The target is a formation energy of -2.3346 eV/atom, with a tolerance of 0.0800 eV/atom. The candidates are 11 crystals that contain tungsten. The formation energy comes from LDA calculations in SIESTA, one crystal at a time. The mean atomic mass is available for all candidates before the search. The list follows.

```
candidate   structure  mean atomic mass (u)
Ru3W             Pmmm                   122
AuW2SbO8           P2                    68
W2TeSe3          P3m1                   122
TaW3Te3Se5         Pm                   126
WMo3Se8         P-6m2                    92
Ti2WMoSi4          Pm                    61
WSiO4            Pnna                    46
TaW4             C2/m                   183
PtW2S6           P3m1                    84
TaV2W3           Cmmm                   139
WAs2           I4/mmm                   111
```

Among crystals that contain tungsten, those with a higher mean atomic mass mostly have a higher formation energy. The search uses this as a guide. The first candidate is WMo3Se8. Its formation energy comes out at -0.6818 eV/atom. This is too high. A crystal with a lower mean atomic mass is next: WSiO4, with 46 u. It gives -2.3300 eV/atom. The search ends with this crystal, after two runs. Its result is within the tolerance.